# Locating a prescribed mean nearest-neighbour distance among crystals that contain oxygen

The aim of this search is to find which of 12 crystals that contain oxygen has a mean nearest-neighbour distance of 2.149 Å, within 0.010 Å. The mean nearest-neighbour distance is calculated for one candidate at a time with rev-vdW-DF2 in VASP 6.6.1. The table below gives the known mean atomic mass for every candidate.

```json
[
  {"candidate": "GaInO2", "structure": "P6_3/mmc", "mean atomic mass (u)": 54.1},
  {"candidate": "CdGe2SnO4", "structure": "P4mm", "mean atomic mass (u)": 55.0},
  {"candidate": "TiCuPbO4", "structure": "I4mm", "mean atomic mass (u)": 54.7},
  {"candidate": "NbSn2SbO6", "structure": "Pmm2", "mean atomic mass (u)": 54.8},
  {"candidate": "SnO", "structure": "Pnma", "mean atomic mass (u)": 67.4},
  {"candidate": "MgSnO3", "structure": "P4mm", "mean atomic mass (u)": 38.2},
  {"candidate": "ZnAl2GeO6", "structure": "P-6m2", "mean atomic mass (u)": 28.8},
  {"candidate": "MgCdSn2O4", "structure": "P4mm", "mean atomic mass (u)": 54.8},
  {"candidate": "WSiGeO6", "structure": "P2", "mean atomic mass (u)": 42.3},
  {"candidate": "ScTaO4", "structure": "P-4m2", "mean atomic mass (u)": 48.3},
  {"candidate": "W2S3O3", "structure": "Cmm2", "mean atomic mass (u)": 64.0},
  {"candidate": "Mg3Sn5O8", "structure": "P4mm", "mean atomic mass (u)": 49.7}
]
```

Earlier results for crystals that contain oxygen show that those with a higher mean atomic mass mostly have a larger mean nearest-neighbour distance, and this guides the choice of candidates.

The first candidate is Mg3Sn5O8, whose mean nearest-neighbour distance comes out as 2.137 Å. Because the result is too low, a candidate with a higher mean atomic mass followed, namely TiCuPbO4 with 54.7 u. The calculated value is 2.029 Å. Against expectation, the value for TiCuPbO4 lies further from the target, so the mean atomic mass cannot account for everything. The search is continued nonetheless. As the value is too low, the search moved to a higher mean atomic mass, taking W2S3O3 (64.0 u). The outcome was 1.991 Å. For W2S3O3, the rule of thumb did not hold: the result moved away from the target. Evidently more than the mean atomic mass is involved, and the search proceeds. Since the value falls short of the target, the next candidate was chosen with a higher mean atomic mass. This is SnO, at 67.4 u, and the result was 2.146 Å. The calculation for SnO gave 2.146 Å, which meets the target. This completes the search after four runs.